### A wanted effective electron mass among crystals of space group P-6m2 that contain nitrogen

I look for an effective electron mass of 0.621 mₑ, within 0.020 mₑ, among 10 crystals of space group P-6m2 that contain nitrogen. Each candidate is calculated separately with r2SCAN+D3(BJ) in VASP 6.6.1.

Known band gaps of the candidates, from earlier calculations:

```json
[
  {"candidate": "GaBN2", "band gap (eV)": 1.666},
  {"candidate": "AlBAsN", "band gap (eV)": 0.845},
  {"candidate": "AlBPN", "band gap (eV)": 1.001},
  {"candidate": "Al2GaB3N6", "band gap (eV)": 1.252},
  {"candidate": "B2PN", "band gap (eV)": 0.575},
  {"candidate": "Al4PN3", "band gap (eV)": 1.605},
  {"candidate": "InBPN", "band gap (eV)": 0.438},
  {"candidate": "Al2PN", "band gap (eV)": 1.040},
  {"candidate": "InBAsN", "band gap (eV)": 0.648},
  {"candidate": "AlB3N4", "band gap (eV)": 3.011}
]
```

My choice follows earlier results for crystals of space group P-6m2 that contain nitrogen, in which the effective electron mass is mostly larger where the band gap is larger. The first calculation, for B2PN, gives 0.123 mₑ. Below target. The next choice is GaBN2, with a larger band gap of 1.666 eV, giving 0.634 mₑ. That is the crystal sought. I needed two runs to find it.